### Which of the crystals that contain indium reaches a chosen band gap

Among 12 crystals that contain indium, we seek a band gap of 0.640 eV, allowing a deviation of 0.060 eV. Calculations with HSE06 in VASP proceed one candidate at a time. All structures enter these calculations after a prior relaxation with PBE+D3(BJ).

The following table lists the mean atomic mass of each candidate, which is known beforehand.

<table>
<tr><th>candidate</th><th>structure</th><th>mean atomic mass (u)</th></tr>
<tr><td>GaIn3Te2Se2</td><td>P3m1</td><td>103.42</td></tr>
<tr><td>In2SeS</td><td>P3m1</td><td>85.17</td></tr>
<tr><td>Ga2In2TeSeS2</td><td>P31m</td><td>79.97</td></tr>
<tr><td>AlGaIn4Se3S3</td><td>Cm</td><td>74.09</td></tr>
<tr><td>GaInSe2</td><td>P3m1</td><td>85.62</td></tr>
<tr><td>In6TeSe3S2</td><td>Cm</td><td>93.13</td></tr>
<tr><td>GaInTe2</td><td>Pm</td><td>109.94</td></tr>
<tr><td>Ga3InS4</td><td>P3m1</td><td>56.53</td></tr>
<tr><td>InAuSe2</td><td>P3m1</td><td>117.43</td></tr>
<tr><td>InB5N6</td><td>P-62m</td><td>21.08</td></tr>
<tr><td>GaInTe2</td><td>P-3m1</td><td>109.94</td></tr>
<tr><td>InSe</td><td>P-6m2</td><td>96.90</td></tr>
</table>

The choice of the next candidate follows a trend seen in earlier results for crystals that contain indium: a higher mean atomic mass mostly comes with a smaller band gap.

The search starts with InSe. Its band gap is 1.032 eV. Since the result exceeds the target, the next candidate has a higher mean atomic mass. We take GaIn3Te2Se2 (103.42 u) and find 0.879 eV. This result is too high, so we turn to a crystal with a higher mean atomic mass: GaInTe2 (P-3m1), whose mean atomic mass is 109.94 u. It gives 0.646 eV. This crystal matches the target 0.640 eV and ends the search after three runs.